# Screening films with (001) faces by electron affinity

We search 10 films with (001) faces for an electron affinity of 4.07 eV, with a tolerance of 0.08 eV, calculating one candidate at a time with LDA in Quantum ESPRESSO 7.5. Before these calculations, all structures were relaxed using PBEsol.

The following table gives the band gap for each candidate, as found in earlier calculations.

```
candidate       crystal structure                     film  band gap (eV)
Sn2PbTe3(001)                   –  10 Å, Sn at the surface           0.30
Te11Se(001)                    C2                    5.9 Å           0.42
Rb2CaH4(001)               I4/mmm                   21.9 Å           2.83
ZrHfO4(001)                     –    8 Å, O at the surface           3.30
Ba2ICl3(001)                    –    9 Å, I at the surface           4.13
NaBr(001)               rock salt                   11.9 Å           4.02
Cu4Au2S3(001)                   –   8 Å, Au at the surface           0.81
CsSbO2(001)                  C2/c                    9.4 Å           2.34
MgGeO3(001)                  C2/c                   10.2 Å           2.40
Hf2Sn3O10(001)                  –   8 Å, Hf at the surface           1.62
```

For films with (001) faces, previous calculations suggest that as the band gap rises, the electron affinity tends to fall. We choose the next candidate on that basis. The search begins with CsSbO2(001), for which the result is 2.30 eV. This is too low, so the next candidate should have a smaller band gap: Te11Se(001), with 0.42 eV. It gives 5.10 eV. From a straight line through the two most recent results, we need a band gap of about 1.13 eV. Cu4Au2S3(001), with 0.81 eV, is the closest of the remaining candidates and gives 4.23 eV. The result is above the target, so we move to a crystal with a larger band gap. We choose Hf2Sn3O10(001) (1.62 eV), which gives 3.79 eV. After four runs, the search stops without a match. Judging by the results so far and the rule that guided the search, the crystal we want should have a band gap between 0.81 eV and 1.62 eV, but none of the untried candidates falls in that range. The closest result was that of Cu4Au2S3(001), at 4.23 eV.